The question was which of 11 crystals of space group P-42m reaches a volume per atom of 21.338 Å³ within 0.500 Å³, and we answered it by calculating one candidate at a time with MACE-MPA-0 in MACE. The candidates and their known mean atomic mass are as follows.

```
candidate    mean atomic mass (u)
Cu3AsSe2S2                   61.0
Mg4Te2SeS                    57.9
ScAl2GaN4                    28.1
Ba3SrSn4O12                  58.3
Si6SnPb                      61.8
Sc2Ga5InN8                   41.6
ZrHf2GeO8                    54.1
Zr2HfTiO8                    44.7
AlGaIn2N4                    47.8
Al2GaInN4                    36.8
CaBe6CdS8                    28.9
```

The choice is guided by earlier results for crystals of space group P-42m, in which a higher mean atomic mass mostly came with a larger volume per atom.

The search began with Si6SnPb, with a result of 24.454 Å³. Since the result is too high, we chose ZrHf2GeO8, whose mean atomic mass is lower at 54.1 u, and obtained 10.957 Å³. Joining the last two results by a straight line suggests a mean atomic mass of roughly 60.0 u. The closest remaining candidate is Cu3AsSe2S2, at 61.0 u, which yields 20.393 Å³. Taken together, the results so far and the rule guiding the search place the wanted crystal at a mean atomic mass between 61.0 u and 61.8 u, but none of the remaining untried candidates falls in that range. The closest result was that of Cu3AsSe2S2, at 20.393 Å³, so the search ends here after three runs without a match.